We want to find, among 9 films that contain antimony, a crystal with an electron affinity of 3.86 eV, allowing 0.02 eV either way. The electron affinity is calculated for one candidate after another with AM05 in SIESTA. The geometry of each crystal comes from an earlier relaxation with PBE, a separate method. Before we start, it helps to look at the band gap of each candidate, which is known from earlier calculations.

| candidate | crystal structure | film | band gap (eV) |
|---|---|---|---|
| Al4SbAs2P(11-20) | R3m | 4.1 Å | 1.922 |
| AlGaSbAs(11-20) | R3m | 8.5 Å | 0.961 |
| Ga2InSbAs2(11-20) | P3m1 | 10.7 Å | 0.755 |
| Ga3B2SbAs4(11-20) | R3m | 7.7 Å | 0.919 |
| GaInSb2(11-20) | R3m | 9.1 Å | 0.724 |
| Al2Ga3Sb5(11-20) | R3m | 8.8 Å | 0.785 |
| Ga5SbAs4(11-20) | R3m | 8.3 Å | 1.048 |
| Al2InSb3(11-20) | P3m1 | 4.5 Å | 1.431 |
| Ga3SbAs2(010) | Imm2 | 12.5 Å | 0.640 |

Earlier results for films that contain antimony show that those with a larger band gap mostly have a smaller electron affinity. We can use this to guide our choice.

The first candidate is Al2Ga3Sb5(11-20), and its electron affinity comes out as 3.74 eV. The result is below the target. Following the rule of thumb, we move to a smaller band gap and choose GaInSb2(11-20) (0.724 eV), which gives 3.73 eV. With GaInSb2(11-20), the search moved away from the target despite the rule of thumb. The band gap does not decide everything, and we continue. To bring the value up toward the target, we try Ga3SbAs2(010), with a smaller band gap of 0.640 eV. The result is 3.86 eV. This is within the tolerance of the target, so this crystal is the one we were looking for.